Among 14 crystals that contain indium, we look for a band gap of 0.67 eV, within 0.05 eV. Calculations with PBEsol in Quantum ESPRESSO handle one candidate at a time. The atomic positions and cells come from an earlier relaxation with PBE. For every candidate, the mean atomic mass is already known:

```json
[
  {"candidate": "YSc2InN4", "structure": "I4/mmm", "mean atomic mass (u)": 43.71},
  {"candidate": "Sc3Al4InN8", "structure": "R-3m", "mean atomic mass (u)": 29.35},
  {"candidate": "GaInO3", "structure": "C2/m", "mean atomic mass (u)": 46.51},
  {"candidate": "InAg2Sb", "structure": "Pmma", "mean atomic mass (u)": 113.08},
  {"candidate": "InP", "structure": "rock salt", "mean atomic mass (u)": 72.90},
  {"candidate": "Mg2In3Ag3", "structure": "P-6m2", "mean atomic mass (u)": 89.58},
  {"candidate": "InW3", "structure": "Fm-3m", "mean atomic mass (u)": 166.58},
  {"candidate": "SrInP", "structure": "P-6m2", "mean atomic mass (u)": 77.80},
  {"candidate": "Sc3In2N5", "structure": "I4/mmm", "mean atomic mass (u)": 43.45},
  {"candidate": "In5Sb4P", "structure": "R3m", "mean atomic mass (u)": 109.21},
  {"candidate": "Al3Ga3In2N8", "structure": "Pm", "mean atomic mass (u)": 39.49},
  {"candidate": "Sc4In3N7", "structure": "R-3m", "mean atomic mass (u)": 44.45},
  {"candidate": "ScAlIn2N4", "structure": "P4mm", "mean atomic mass (u)": 44.70},
  {"candidate": "YAl2InN4", "structure": "P3m1", "mean atomic mass (u)": 39.21}
]
```

Among crystals that contain indium, a higher mean atomic mass usually goes with a smaller band gap. The search uses this as a guide.

The first calculation is for Sc4In3N7. It yields 0.47 eV.

This is below the target. A candidate with a lower mean atomic mass should help, and Sc3Al4InN8 has one, at 29.35 u. Its result is 1.37 eV.

Following a straight line through the last two points leads to a mean atomic mass of about 41.09 u. Among the remaining crystals, Al3Ga3In2N8 is closest, at 39.49 u. It yields 0.95 eV.

That is too high, so the next candidate should have a higher mean atomic mass. The choice is YSc2InN4, whose mean atomic mass is 43.71 u. It gives 0.65 eV.

It lies within the tolerance, so this is the crystal that was sought. The search took four runs.